## Screening crystals that contain phosphorus for a chosen shear modulus

Let us find, among 11 crystals that contain phosphorus, one whose shear modulus is 49 GPa within 1 GPa. We calculate the candidates one by one with r2SCAN in GPAW. From earlier calculations we already know the volume per atom of every candidate:

| candidate | structure | volume per atom (Å³) |
|---|---|---|
| Al3SbP2 | P3m1 | 23.273 |
| ZnSiAsP | I2_12_12_1 | 20.122 |
| GaIn2AsP2 | Imm2 | 24.680 |
| In2CdSnP4 | I-42m | 25.542 |
| CdGeP2 | I-42d | 22.475 |
| ZnAlPSe | R3m | 21.449 |
| Na3PSe4 | I-43m | 24.427 |
| In3As2P | I-4m2 | 27.488 |
| Al3AsP2 | Imm2 | 21.332 |
| Ga3As2P | P3m1 | 22.091 |
| NbFeP | half-Heusler | 14.140 |

To choose the next candidate, we use a trend from earlier results for crystals that contain phosphorus: where the volume per atom is larger, the shear modulus is mostly lower. Starting with Al3SbP2, we get 43 GPa. This is too low, so a crystal with a smaller volume per atom is chosen next: CdGeP2, with a volume per atom of 22.475 Å³. It gives 39 GPa. So CdGeP2 did not behave as the rule of thumb predicts. The volume per atom does not tell the whole story, but we continue the search. Being below the target, the result points to a smaller volume per atom. For Al3AsP2 (volume per atom 21.332 Å³), the calculation gave 49 GPa. This crystal meets the target, and we have found it after three runs.